Among 16 crystals that contain cadmium, one with a bulk modulus of 99.11 GPa, within 4.00 GPa, is sought. The bulk modulus is calculated for one candidate after another with MACE-MPA-0 in MACE 0.3.16.

The volume per atom of each candidate is known from earlier calculations and is listed below.

| candidate | volume per atom (Å³) |
|---|---|
| BeCd3Se2S2 (P3m1) | 24.9 |
| Li2CdSiSe4 (I-4) | 25.0 |
| Zn4Cd3HgSe8 (R3m) | 26.9 |
| ZnCdGe2O4 (Cm) | 16.1 |
| Li2CdSiO4 (C2/m) | 10.1 |
| Zn6Cd6TeSe2S9 (P31m) | 24.6 |
| NaCdAgSiS4 (I-4) | 24.0 |
| Zn2Cd2Te2SeS (Pmm2) | 28.8 |
| MgTi2CdO6 (R3) | 11.3 |
| In2CdSnO6 (P-6m2) | 14.4 |
| Zn6Cd6Te2SeS9 (P31m) | 25.1 |
| Mg3CdO4 (Pm-3m) | 11.0 |
| Cd2GeSnAsP3 (Pm) | 25.9 |
| Cd4Te3Se (P-43m) | 35.0 |
| MgCdSeS (P3m1) | 26.7 |
| Be4CdAu3 (R3) | 13.3 |

For crystals that contain cadmium, a larger volume per atom has mostly been found together with a lower bulk modulus. The next candidate is chosen on this basis.

Zn6Cd6TeSe2S9 is calculated first and yields 52.93 GPa.

The result falls short of the target, and a candidate with a smaller volume per atom is therefore chosen, namely ZnCdGe2O4 (16.1 Å³). It yields 19.08 GPa.

Against the rule of thumb, the result for ZnCdGe2O4 lies further from the target, so other factors besides the volume per atom must play a role. The search continues. As the value is too low, Li2CdSiO4 is calculated next, its volume per atom being smaller at 10.1 Å³. The result is 101.56 GPa.

With this result, the search is concluded. This crystal meets the target.